# Tuning the volume per atom of Mg2TiSiO6 (R3) by pressure

At which pressure does the volume per atom of Mg2TiSiO6 (R3) reach 9.622 Å³, within 0.020 Å³? We answer this with calculations using MACE-MPA-0 in MACE. The available settings are 0, 3, 6 and 9 GPa. Values between them cannot be run.

The first setting tried is 0 GPa, which gives 9.793 Å³.

The next run uses 3 GPa and gives 9.624 Å³. This choice follows from two facts: the value so far is too high, and pressure lowers the volume per atom.

The result meets the target of 9.622 Å³ within the tolerance. The search stops here.